The lattice parameter a of Zn5Te2Se2S (Cm) was to be brought to 13.952 Å, within 0.050 Å, by choice of the share of Zn replaced by Cd. The runs used PBE in VASP. Runs were possible only at the following settings: 0, 20, 60, 80 and 100 %.

The run at 0 % came first and gave 13.720 Å.

After the first run at an extreme setting gave a value that was too low, the search was limited to settings on one side. The result for 60 % was 14.211 Å.

A linear estimate from the last two runs put the target at about 28 %. The run was made at 20 %, the nearest available, and gave 13.982 Å.

This was close enough to 13.952 Å, and the search was closed after three runs.